The question here is which of 9 crystals with the half-Heusler structure has a density of 8.881 g/cm³, within 0.100 g/cm³. The density is calculated one candidate at a time with PBEsol in GPAW.

Known values of the mean atomic mass for the candidates are collected in this table.

```
candidate  mean atomic mass (u)
PdSiAs                     69.8
ScNiBi                    104.2
AlGaPt                     97.3
NbCoSn                     90.2
NiSiGe                     53.1
AlCuRu                     63.9
FeSiAs                     53.0
NbFeBi                    119.2
AlCuAg                     66.1
```

Among crystals with the half-Heusler structure, a higher mean atomic mass has mostly gone together with a higher density in earlier results. The search uses this as a guide.

A first calculation, for NbFeBi, yields 10.950 g/cm³.

To bring the value down, we go to a lower mean atomic mass. The candidate NbCoSn, at 90.2 u, gives 8.790 g/cm³.

The search is complete after two runs, with this crystal as the result.